Candidates: 8 crystals of three elements. Wanted: a band gap of 2.3 eV, allowing 0.1 eV. Each is calculated in turn with LDA+U in GPAW 26.7.0 with local orbitals. All crystal structures had first been relaxed with PBE+D3(BJ).

The table gives the mean atomic mass of every candidate, already known before the search.

```
candidate        mean atomic mass (u)
VOF3 (Pnc2)                     24.79
VOF3 (P2_1/c)                   24.79
VOF3 (P-42_1m)                  24.79
GaCuO2 (P4mm)                   41.32
AlCuO2 (P4/mmm)                 30.63
CuScO2 (P4/mmm)                 35.12
VOF3 (P4_1)                     24.79
InCuO2 (P4mm)                   52.59
```

For crystals of three elements, a higher mean atomic mass has mostly gone with a smaller band gap in earlier results. This guides the choice here.

Run 1: AlCuO2, with a band gap of 0.0 eV.

Too low, so next a crystal with a lower mean atomic mass: VOF3 (Pnc2) (mean atomic mass 24.79 u), which gives 2.3 eV.

This is the crystal sought (target 2.3 eV). Search stopped after two runs.